The target was a static permittivity of 7.05 for CsCl (CsCl type), within 0.10, reached by varying the pressure. The calculations used PBEsol in VASP 6.6.1. Runs were possible only at 0, 1.5, 3, 4.5 and 6 GPa.

The first run, at 0 GPa, gave 8.31. An initial value above the target, obtained at the limit of the range, left settings on only one side to try. Next was 1.5 GPa: 7.03.

This was close enough to 7.05 to end the search. In total it took two runs. The runs, interpolated, gave about 1.48 GPa as the setting for exactly 7.05.